My question here is simple: what biaxial strain in the (001) plane brings the density of FeGe (P2_13) to 8.64 g/cm³, give or take 0.02 g/cm³? To find out, I ran PBEsol calculations in the unnamed plane-wave code. Only the following settings could be computed: 0, +1.5, +3 and +4.5 %.

At +3 %, the result is 8.48 g/cm³. So far the value was too low. It is well established that stretching a crystal usually lowers its density, so the next setting to try was 0 %, and it gave 8.79 g/cm³. Drawing a straight line through the last two results, I expect the target near +1.5 %. I ran the closest available setting, +1.5 %, and got 8.64 g/cm³. That result lies within the tolerance, so three runs were all it took.